Finding the share of Hf replaced by Zr that gives Hf4NbC3N2 (Imm2) a chosen Poisson's ratio

The question now is at which share of Hf replaced by Zr the Poisson's ratio of Hf4NbC3N2 (Imm2) reaches 0.2248, to within 0.0006. I answer it with PET-MAD-S 1.6 calculations in UPET. Keep in mind that the only settings I am able to compute are 25, 50, 75 and 100 %.

At 100 % I obtain 0.2263.

My first run used a setting at one end of the range, and the value came out too high. That leaves settings on one side only, so I try 75 % next, which gives 0.2248. The result lies within the tolerance of the target, so I am done after two runs.